# Finding the strain along [010] under uniaxial stress at which GaInN2 (Pmn2_1) reaches a target transverse strain

For GaInN2 (Pmn2_1), we searched for the strain along [010] under uniaxial stress yielding a transverse strain of 0.541 % within 0.060 %, with each run calculated at the MACE-MPA-0 level in MACE 0.3.16. Runs can be carried out only at -2, -1, +1 and +2 %, with no intermediate settings.

At +2 %, the initial run returns −0.544 %. So far the value is too low. It is known that a crystal that is stretched in one direction usually shrinks across it, and the search therefore continues with −1 %, for which we obtain 0.281 %. A straight line through the last two runs reaches the target at about −1.9 %. The nearest available setting is −2 %, which gives 0.570 %. Since this is within the tolerance, the search is complete after three runs.